## Choosing the shear strain between [110] and [001] for a set mean nearest-neighbour distance in BaSnO3 (cubic perovskite)

The question is which shear strain between [110] and [001] brings the mean nearest-neighbour distance of BaSnO3 (cubic perovskite) to 2.225 Å within 0.001 Å. It is answered by runs with HSE06 in the unnamed plane-wave code. The available settings are limited to 0, +1.5, +3 and +4.5 %.

The first run is at 0 % and gives 2.231 Å.

The first run used a setting at one end of the range. Its value was too high. Only settings on one side remain. The next run uses +1.5 %. It gives 2.228 Å.

A straight line through the last two runs reaches the target near +3.0 %. The nearest available setting is +3 %, which gives 2.225 Å.

This matches the target of 2.225 Å within the tolerance. The search stops here.